Finding a given transverse speed of sound among crystals that contain iron

Which of 14 crystals that contain iron has a transverse speed of sound of 4.01 km/s within 0.07 km/s? Candidates calculated in turn with PET-OMat-S using UPET.

From earlier calculations, volume per atom is already available for each candidate:

| candidate | structure | volume per atom (Å³) |
|---|---|---|
| Mn3FeCo4B4 | Amm2 | 8.8 |
| Sr2CrFeSe6 | Fm-3m | 24.1 |
| SrFe2PbO6 | P4/mmm | 12.0 |
| ThFeB4 | Cmmm | 10.4 |
| FeCo2Ni | I-4m2 | 11.0 |
| FeCoPt2 | Pmm2 | 13.4 |
| MnFe6Ge | P4/mmm | 11.5 |
| FeNi3Pt4 | P-4m2 | 13.3 |
| FeRuSb4 | P2/m | 21.1 |
| MnFe2Ni2Pd3 | Amm2 | 13.4 |
| Fe2Co5Ni | P4/mmm | 11.1 |
| MnFeCoPd | P4mm | 13.3 |
| Zr2FeRuSe2 | R3m | 17.8 |
| Ga4Fe | Im-3m | 17.3 |

Among crystals that contain iron, those with a larger volume per atom have mostly had a lower transverse speed of sound in earlier results, so the search uses volume per atom as a guide. Start with Zr2FeRuSe2: 3.05 km/s. This is too low, so the next candidate has a smaller volume per atom: FeNi3Pt4, with 13.3 Å³. It gives 2.28 km/s. FeNi3Pt4 moved the result away from the target, against the rule of thumb. Volume per atom does not decide alone. Search continues. To bring the result up, Mn3FeCo4B4 is calculated next, with a smaller volume per atom of 8.8 Å³. It gives 4.01 km/s. Accepted as the crystal looked for. Total: three runs.